On finding a specified bulk modulus among crystals that contain strontium

The target is a bulk modulus of 168.31 GPa, with a tolerance of 4.00 GPa, and the candidates are 9 crystals that contain strontium. Their bulk modulus is calculated individually with MACE-MPA-0 in MACE. For each candidate, the table below gives the volume per atom obtained in previous calculations.

| candidate | volume per atom (Å³) |
|---|---|
| SrCaGe2O6 (Pmma) | 11.16 |
| SrCu3O4 (P4/mmm) | 13.84 |
| BaSrRuO4 (I4mm) | 14.98 |
| Sr3TiNb2O9 (P-3m1) | 13.17 |
| SrLiIn3P4 (P-43m) | 26.76 |
| SrMgTe2 (P4/mmm) | 33.05 |
| Sr2ZrHfO6 (P4mm) | 14.57 |
| SrHfSe3 (cubic perovskite) | 28.04 |
| BaSr2Nb3O9 (P4/mmm) | 13.81 |

Earlier results for crystals that contain strontium show that those with a larger volume per atom mostly have a lower bulk modulus. This guides the choice of the next candidate.

1. The first candidate is BaSrRuO4, whose bulk modulus comes out as 103.22 GPa.
2. Since the value is too low, the search moves to a smaller volume per atom and takes Sr3TiNb2O9 (13.17 Å³), which yields 169.82 GPa.

The target is met by Sr3TiNb2O9, whose result is 169.82 GPa. In all, two runs were required.